At which shear strain between [110] and [001] does ZrNbN2 (P4/mmm) have a Fermi velocity of 8.29 ×10⁵ m/s, within 0.01 ×10⁵ m/s? The calculations below, done with r2SCAN in the unnamed plane-wave code, answer this. Runs are possible only at 0, +1.12, +2.25 and +3.38 %.

The first run, at 0 %, gives 8.41 ×10⁵ m/s. With the first run at the limit of the range giving a value that was too high, every remaining setting lies on one side of it. Next in line was +1.12 %, which gave 8.39 ×10⁵ m/s. The last step went the right way but not far enough, so the next run is at +2.25 %, further on. It gives 8.35 ×10⁵ m/s. Drawing a straight line through the last two results puts the target near +3.9 %. I ran the nearest setting, +3.38 %, and got 8.29 ×10⁵ m/s. That is close enough to 8.29 ×10⁵ m/s, so no further runs are needed.